This search runs through 12 crystals of four elements, one PBEsol calculation in ABINIT at a time, until a minimum direct gap of 1.84 eV, within 0.10 eV, turns up. From earlier calculations, the mean nearest-neighbour distance of each candidate is known. The values are as follows.

```
candidate	structure	mean nearest-neighbour distance (Å)
K2GePbO4	C2	2.0759
ScAl2InN4	P4mm	2.0158
Ga5SbAs2P2	Imm2	2.4350
ScTaPb2O6	Pmm2	2.0459
GaInCdO4	R3m	2.0386
KAg2PS4	I-42m	2.3151
KGaSiO4	P6_3	1.8391
Ba2ZrSnO6	Fm-3m	2.2471
Zr2HfTiO8	P-42m	1.9845
AlGa2AsP2	I-4m2	2.3822
Ba2ZnMoO6	Fm-3m	2.1269
MgAlGaO4	Imma	1.9389
```

For crystals of four elements, earlier results link the two properties in opposite directions: where the mean nearest-neighbour distance is larger, the minimum direct gap is mostly smaller. That pattern steers the search. First up is AlGa2AsP2, yielding 1.35 eV. Too low. We turn to KAg2PS4, whose mean nearest-neighbour distance is smaller at 2.3151 Å, and obtain 1.67 eV. The last two results, joined by a straight line, suggest a mean nearest-neighbour distance of about 2.2795 Å. Among those left, Ba2ZrSnO6 (2.2471 Å) fits best. Its result is 4.10 eV. After three runs, the search ends without a match. The results so far and the rule that guides the search put the mean nearest-neighbour distance of the wanted crystal between 2.2471 Å and 2.3151 Å, yet none of the untried candidates falls in that range. The closest result belongs to KAg2PS4, at 1.67 eV.